**Solution: choosing the biaxial strain in the (001) plane that gives B3Sb2As (Imm2) its wanted density**

Using PBEsol in Quantum ESPRESSO 7.5, runs at several settings of biaxial strain in the (001) plane are made until the density of B3Sb2As (Imm2) lies within 0.01 g/cm³ of 6.06 g/cm³. Runs can be done only at -1.5, -0.75, 0, +0.75 and +1.5 %.

To begin, 0 % is tried, giving 5.93 g/cm³.

So far the result is too low, and stretching a crystal usually lowers its density. This points to -0.75 % as the next setting. It gives 6.00 g/cm³.

By a linear estimate from the last two runs, the target lies near -1.39 %. The closest setting available, -1.5 %, gives 6.06 g/cm³.

This is within the tolerance, so the search ends here.